### Finding the share of As replaced by P at which GaAs (zinc blende) reaches the wanted Young's modulus

The task is to find the share of As replaced by P giving GaAs (zinc blende) a Young's modulus of 108 GPa, to within 1 GPa. Runs are done with PBE+D3(BJ) in GPAW. Calculations can be run at 0, 25, 50, 75 and 100 % and at no other settings.

Starting at 0 % gives 104 GPa. Since the first run, at an extreme setting, came out too low, settings on only one side are left. Next: 25 %, giving 109 GPa.

This is within tolerance of the target, so the search ends. Interpolated between runs, exactly 108 GPa corresponds to about 20.0 %.